## Screening crystals of space group P3m1 by volume per atom

Among 11 crystals of space group P3m1, the aim was a volume per atom of 26.8 Å³ to within 0.6 Å³. Each candidate was calculated in turn with MACE-MPA-0 in MACE. The mean atomic mass was already known for each candidate and is listed below.

```
candidate     mean atomic mass (u)
Ti2SnCN2                      42.4
FePb2TeSe2                   126.0
MgZn4CoO6                     36.7
Mg3HgTe2SeS                   80.0
InNiAuSn                     122.3
Cs2Rb2CuIrC4                  74.1
AlGaInN3                      42.3
InNiCu                        79.0
MnSnPN                        54.7
Ta4SnPbC4                    109.8
MgCd5O6                       56.9
```

We relied on a trend seen earlier for crystals of space group P3m1, where those with a higher mean atomic mass mostly also had a larger volume per atom.

The volume per atom of Ta4SnPbC4, the first candidate, was 16.7 Å³. This was too low, so the next candidate had a higher mean atomic mass: FePb2TeSe2, at 126.0 u. It gave 26.6 Å³. This crystal was the one sought, which ended the search.